The task in this entry is to find, among 12 crystals of two elements, one whose refractive index is 1.551 within 0.050. Each candidate is calculated separately with PBEsol in VASP.

I list the band gap of each candidate as found in earlier calculations.

| candidate | structure | band gap (eV) |
|---|---|---|
| SiO2 | P6_522 | 5.7 |
| BeTe | wurtzite | 2.1 |
| AlP | wurtzite | 1.8 |
| SiO2 | Pna2_1 | 5.7 |
| SrCl2 | I4_1/amd | 5.5 |
| LaCl3 | P6_3/m | 4.0 |
| SrH2 | Pnma | 2.9 |
| YF3 | ReO3 type | 7.3 |
| Li2O | antifluorite | 4.9 |
| CaC2 | P4_2/mnm | 1.7 |
| TiO2 | P6_3/mmc | 3.3 |
| K2O | antifluorite | 1.8 |

Earlier results for crystals of two elements show that those with a larger band gap mostly have a lower refractive index, and I use this to guide the choice. I start with K2O and obtain 1.790. That is too high, so I turn to a crystal with a larger band gap: SrH2, whose band gap is 2.9 eV. It gives 2.080. With SrH2 the value moved the wrong way, which shows that band gap is not the only factor. I carry on. To bring the value down I take Li2O, whose band gap of 4.9 eV is larger. It yields 1.719. Since the result lies above the target, I choose a candidate with a larger band gap. It is SrCl2 (5.5 eV), and the result is 1.561. The search is complete after four runs, since this is the crystal sought.